# Picking from crystals that contain ruthenium the crystal closest to a target volume per atom

Question: which of 17 crystals that contain ruthenium has a volume per atom of 10.61 Å³, within 0.30 Å³? We calculate the volume per atom with r2SCAN in the unnamed plane-wave code, one candidate at a time. Each candidate with its mean atomic mass, which we already have:

```
candidate   structure  mean atomic mass (u)
ZrRuSi         P2_1/m                 73.46
LiRuSn4        I4/mcm                 97.14
Ca2LiRuO6        I4/m                 28.42
Ir3Ru3W2        P-6m2                155.94
La2RuSbO6       Fm-3m                 59.66
LaAl2RuO6         R32                 38.99
Ti3Al2RuN2       P3m1                 40.83
TaNbRuN3         Amm2                 69.49
TiNb2Ru3       P4/mmm                 89.48
Al2Cu3Ru3        R-3m                 68.48
ZrRuP            Pnma                 74.42
Mg3RuC4          Immm                 27.75
IrRu3O8          Immm                 51.95
Al2Ru            Fddd                 51.68
HoRu2Ge2       I4/mmm                102.47
TiNbAl2Ru4       R-3m                 74.88
Nb8Ru          I4/mmm                 93.81
```

For crystals that contain ruthenium, earlier results point one way: a higher mean atomic mass mostly comes with a larger volume per atom. The choice of candidate follows this. TiNb2Ru3 first. Its volume per atom is 15.29 Å³. Above target. Next is LaAl2RuO6, with a lower mean atomic mass of 38.99 u. Result: 10.47 Å³. That fits, so the search stops with this crystal after two runs.